Selecting among crystals that contain silicon by mean nearest-neighbour distance

Which of 14 crystals that contain silicon has a mean nearest-neighbour distance of 1.92 Å, within 0.03 Å? The candidates were calculated one at a time with PET-OMat-S in UPET to answer this.

The following table gives the known mean atomic mass of each candidate.

```
candidate     structure  mean atomic mass (u)
Ta3Mo3Si2C4        P3m1                  77.9
Pt2SiGe          P2_1/m                 122.7
CeAlSi           I4_1md                  65.1
Ta3Si5             Pmmm                  85.4
Hf4TiTa3Si8        Pmm2                  95.6
ZrNbRu2Si2           Pm                  73.7
Co3NiSi8         I4/mmm                  38.3
HfSi3O8            Cmmm                  32.6
Sr2AlGaSi2H2         Pm                  41.3
ZrHfSi8C10           Cm                  30.7
TiSi3Ge4          P-43m                  52.8
La2CuPdSi4         Amm2                  70.0
Ti2TaNiSi4           Pm                  56.0
CoAuSi2          Pmn2_1                  78.0
```

For crystals that contain silicon, previous results indicate that the mean nearest-neighbour distance is mostly larger when the mean atomic mass is higher, and the search made use of this.

The first calculation, for Ta3Mo3Si2C4, gives a mean nearest-neighbour distance of 2.25 Å. Being too high, the result leads to Sr2AlGaSi2H2, a candidate with a lower mean atomic mass of 41.3 u. Its calculation gives 2.12 Å. The value is too high, which points to a crystal with a lower mean atomic mass, and ZrHfSi8C10, whose mean atomic mass is 30.7 u, yields 1.92 Å. This is the crystal that was sought, and the search ends here.